### Maximum zone-centre phonon frequency without LO shift of InCuO2 (R-3m) as a function of strain along [0001] under uniaxial stress, and where it meets the target

For InCuO2 (R-3m), the aim is to find the strain along [0001] under uniaxial stress at which the maximum zone-centre phonon frequency without LO shift becomes 625 cm⁻¹, within 2 cm⁻¹. This was done with PBE, using VASP. Keep in mind that we can run it at -3, -2, -1 and 0 %, and at no other setting.

The first run was at −3 %, with a result of 657 cm⁻¹. The first run was at one end of the available settings, and its result came out too high. That leaves only the settings on one side, so the next run used −2 %, which gives 647 cm⁻¹. Going by a straight line through the last two points, the target should be reached near +0.2 %. The nearest available setting, 0 %, gave 626 cm⁻¹. This result is close enough to 625 cm⁻¹, so no further runs are needed. The search took three runs in total.